The goal is to find, among 14 crystals that contain antimony, one with a minimum direct gap of 0.78 eV to within 0.07 eV. We compute the minimum direct gap candidate by candidate, using r2SCAN in the unnamed code. The table below lists the volume per atom of each candidate, known from earlier calculations.

```
candidate    structure  volume per atom (Å³)
Cd2Sb2O7          C2/m                  15.6
Al5Sb4As           I-4                  28.0
AlGa2Sb3        C222_1                  29.1
AlGa2InSb4        Amm2                  30.5
Ga4SbP3             Cm                  22.2
KSbS2             R-3m                  26.1
Al3Ga3Sb5As       P3m1                  28.0
TaSbP4O10           Pc                  14.6
Sc2NbSbO8           Cm                  13.7
Al6SbP5           P3m1                  21.9
AlGa2SbAs2        P3m1                  24.9
MgSb2O6           C2/m                  12.3
B3Sb2P            P3m1                  15.9
AlIn3Sb3As         R3m                  31.9
```

We can lean on earlier results here. For crystals that contain antimony, a larger volume per atom mostly comes with a smaller minimum direct gap.

1. We start with Cd2Sb2O7, whose minimum direct gap comes out as 2.16 eV.
2. The value is too high. A crystal with a larger volume per atom is taken next, AlGa2SbAs2 (24.9 Å³), and gives 0.27 eV.
3. Drawing a straight line through these two points, the target falls near a volume per atom of 22.4 Å³. Closest among the remaining crystals is Ga4SbP3 (22.2 Å³), which gives 0.68 eV.
4. A linear estimate from the last two results suggests a volume per atom of roughly 21.5 Å³. The nearest remaining candidate is Al6SbP5, with 21.9 Å³, and it gives 0.81 eV.

So the search is over, since this crystal is the one being looked for.